Mean nearest-neighbour distance of W2Te3Se (P3m1) as a function of biaxial strain in the (0001) plane

The biaxial strain in the (0001) plane is varied until the calculated mean nearest-neighbour distance of W2Te3Se (P3m1) comes within 0.001 Å of 2.652 Å. All runs use PBE+D3(BJ) in VASP. Results may be obtained at -2.4, -1.6, -0.8 and 0 %, but not at intermediate or other settings.

The first run, at 0 %, gives 2.665 Å. At this stage the result was too high. It is known that stretching a crystal usually moves its atoms apart. Accordingly, the search moved to -0.8 %, where the calculated value was 2.660 Å. A linear estimate from the last two runs places the target near -2.08 %. The closest available setting is -2.4 %, which gives 2.652 Å. This result lies within the tolerance, and the search ended.